Runs with LDA in SIESTA were made to find the biaxial strain in the (0001) plane at which NaInO2 (R-3m) had a minimum direct gap of 1.85 eV, within 0.02 eV. Runs were possible only at the following settings: 0, +1.2, +2.4 and +3.6 %.

At 0 %, the first run gave 2.20 eV. A value that was too high came from the first run, which had used the setting at the end of the range. The search therefore continued with +1.2 % on the only side left, and this run gave 2.14 eV. The change was in the right direction but too small. A run further on, at +2.4 %, gave 2.06 eV. The previous step moved in the right direction without reaching the target, so the search continued at +3.6 %, which gave 1.86 eV. This met the tolerance, and no further runs were needed. In total, four runs were made.